### Which biaxial strain in the (100) plane gives the wanted density for Hf4Se7S (Cm)

I looked for the biaxial strain in the (100) plane at which Hf4Se7S (Cm) has a density of 7.52 g/cm³, within 0.03 g/cm³. The runs used MACE-MPA-0+D3(BJ) in MACE. We can only run it at -2.4, -1.2, 0, +1.2 and +2.4 %.

I began with a run at 0 %. It came out at 7.62 g/cm³.

We are too high at this point. It is known that stretching a crystal usually lowers its density. That points to +2.4 %, which gives 7.33 g/cm³.

A linear estimate from the last two runs puts the target near +0.8 %. I used +1.2 %, the closest setting available. The result was 7.47 g/cm³.

The search ends without a match. The target of 7.52 g/cm³ lies between the results for 0 % and +1.2 %, which are neighbouring settings. Both miss the tolerance. +1.2 % comes closest, with 7.47 g/cm³. A line between the two points gives about +0.8 %.